The question is which pressure gives NaBr (rock salt) a mean nearest-neighbour distance of 2.820 Å, allowing 0.007 Å. It is settled by PBEsol calculations in Quantum ESPRESSO 7.5. Calculations are available only at the following settings: 0, 1.5, 3 and 4.5 GPa.

The search begins at 0 GPa, with a result of 2.961 Å. Given that pressure usually brings the atoms closer together, and that the present result is too high, the search continues with 3 GPa. The value there is 2.857 Å. The last two runs, joined by a straight line, point to roughly 4.1 GPa. 4.5 GPa is the closest setting available and yields 2.820 Å. Here the result is close enough to 2.820 Å to fall within the tolerance, which ends the search.